### Biaxial strain in the (001) plane required for a target mean nearest-neighbour distance in Si4GeSnN8 (Pm)

This entry documents a search for the biaxial strain in the (001) plane at which Si4GeSnN8 (Pm) attains a mean nearest-neighbour distance of 1.7673 Å (tolerance 0.0007 Å), using PBE in VASP. Calculations are available only at the following settings: -3, -2, -1 and 0 %.

The run at 0 %, the first of the series, gives 1.7716 Å. As stretching a crystal usually moves its atoms apart, and the value obtained so far was too high, the search continued with -1 %. The result was 1.7671 Å. This value lies within the tolerance of the target, and the search stops after two runs. For reference, interpolation between the runs gives about -0.96 % for exactly 1.7673 Å.